Among 9 films that contain tellurium, I searched for one with an ionisation energy within 0.040 eV of 5.513 eV, calculating the candidates one at a time with r2SCAN in VASP. For each candidate, the band gap is already known from earlier calculations. I collect these values in the following table.

```
candidate          crystal structure    film  band gap (eV)
Cd2HgTe2Se(11-20)               P3m1   6.8 Å            1.4
Cd2TeS(11-20)                    R3m   6.5 Å            1.9
MgPb2Te2Se(110)                 I4mm   9.4 Å            1.1
SnPbTeSe(11-20)                  R3m   4.4 Å            1.4
Cd6TeS5(100)                      C2   6.3 Å            1.9
MgZnCd3Te5(11-20)                R3m   6.8 Å            2.1
Mg2Zn4Te3S3(010)                  Cm  18.5 Å            1.9
CdPb4Te5(110)                   I4/m   7.1 Å            1.2
MgPbTeSe(11-20)                  R3m   6.4 Å            1.0
```

For films that contain tellurium, earlier results indicate that a larger band gap mostly goes with a higher ionisation energy, and I chose the candidates with this in mind.

My first calculation was for MgPb2Te2Se(110). The result is 4.655 eV. Since the result is too low, the next candidate has a larger band gap. I chose Cd2TeS(11-20) (1.9 eV), which gives 5.748 eV. Since the result is too high, the next candidate has a smaller band gap. I chose Cd2HgTe2Se(11-20) (1.4 eV), which gives 5.496 eV. So this is the crystal that the search was meant to find, reached after three runs.